## Search over pressure for a target band gap of GeSnO4 (P321)

The aim is to find the pressure at which GeSnO4 (P321) has a band gap of 2.821 eV, within 0.005 eV. Each run is an r2SCAN+rVV10 calculation in VASP 6.6.1. Before these calculations, all structures were relaxed with r2SCAN. No settings other than 0, 0.5, 1 and 2 GPa can be run.

Run 1, at 0 GPa: 2.866 eV. The value from the first run, taken at a range limit, exceeds the target. The search continues on the one open side with 0.5 GPa, which gives 2.845 eV.

A straight line through the last two runs reaches the target at about 1.07 GPa. The nearest available setting is 1 GPa, which gives 2.822 eV. That meets the target of 2.821 eV. Search complete.